### A target Young's modulus among crystals of space group Amm2

The question is which of 9 crystals of space group Amm2 has a Young's modulus of 64 GPa to within 10 GPa. The Young's modulus is obtained candidate by candidate from MACE-MPA-0 calculations in MACE. For reference, the table lists the volume per atom of each candidate, taken from earlier calculations.

\begin{tabular}{lr}
\hline
candidate & volume per atom (Å³) \\
\hline
LaTaCoAu & 20.889 \\
Ti4Ta4CN7 & 10.178 \\
Zn2Cu4GeSnSe8 & 23.253 \\
Ta2Co5Ir & 12.742 \\
ScNbPb2O6 & 14.539 \\
FeNiB & 8.974 \\
NbWSi2Ge2 & 14.883 \\
Th2Al5Pt & 20.905 \\
ZrHfCo4Si2Ge2 & 14.052 \\
\hline
\end{tabular}

To decide which candidate to try, we rely on earlier results for crystals of space group Amm2, in which those with a larger volume per atom mostly have a lower Young's modulus.

Beginning with ZrHfCo4Si2Ge2, we find a Young's modulus of 208 GPa. That is too high, so the next candidate should have a larger volume per atom: Th2Al5Pt, with 20.905 Å³, which gives 95 GPa. Drawing a straight line through the last two results, we expect the target near a volume per atom of 22.785 Å³. The closest remaining candidate is Zn2Cu4GeSnSe8 (23.253 Å³), which yields 58 GPa. We have therefore found the crystal in question and can stop here.